**A wanted ionisation energy and where to find it among films that contain arsenic**

Among 11 films that contain arsenic, we look for one whose ionisation energy equals 5.006 eV to within 0.050 eV. The ionisation energy is calculated with LDA in GPAW 26.7.0, one candidate after another. All crystal structures had first been relaxed with PBEsol, and the calculations were then carried out on those structures.

The table below gives the band gap of every candidate, taken from earlier calculations.

```
candidate,crystal structure,film,band gap (eV)
Al3SbAsP(010),Cm,8.2 Å,1.00
Na2Mg2SbAs(110),Pmma,9.0 Å,0.79
Ga3SbAsP(11-20),P3m1,4.1 Å,1.37
Ga2AsP(11-20),R3m,7.8 Å,1.01
Al2Ga2In2As3P3(10-10),–,"7 Å, P at the surface",1.17
Ga5Sb3AsP(100),–,"8 Å, P at the surface",0.76
Al4SbAs3(10-10),–,"14 Å, Sb at the surface",0.62
SrZnCdAs2(11-20),P3m1,8.6 Å,0.47
Ga4Sb2AsP(11-20),–,"8 Å, P at the surface",0.78
Ga2SbAs(11-20),R3m,8.3 Å,0.71
AlGa2As2N(100),I-4m2,3.7 Å,0.42
```

Within films that contain arsenic, earlier results show that a higher ionisation energy is mostly found together with a larger band gap, and we let this guide the choice.

The search opens with Al3SbAsP(010), whose calculated ionisation energy is 5.502 eV. As the last result is too high, we pick Ga2SbAs(11-20), whose band gap of 0.71 eV is smaller, and find 4.934 eV. A straight line through the last two results puts the target at a band gap of about 0.75 eV. Of the crystals left, Ga5Sb3AsP(100) comes nearest, with 0.76 eV, and it gives 4.971 eV. The result lies close enough to the target of 5.006 eV, and this crystal is therefore the one sought.